Mg (hcp): setting the c-axis Drude plasma energy by pressure

Target: a c-axis Drude plasma energy of 7.995 eV for Mg (hcp), within 0.010 eV. The setting varied is pressure, and each run uses PBE in VASP. The available settings are limited to 0, 2, 4, 6 and 8 GPa.

The search starts at 4 GPa, which gives 7.946 eV. Too low, but a single run cannot show which way to go. A second run at 2 GPa gives 7.954 eV. The direction is right, the step too small. A run further on, at 0 GPa, yields 8.027 eV. The target of 7.995 eV sits between the results for 0 GPa and 2 GPa, two neighbouring settings, and neither is close enough. 0 GPa gives the nearer value, 8.027 eV. A linear fit between the two suggests about 0.9 GPa.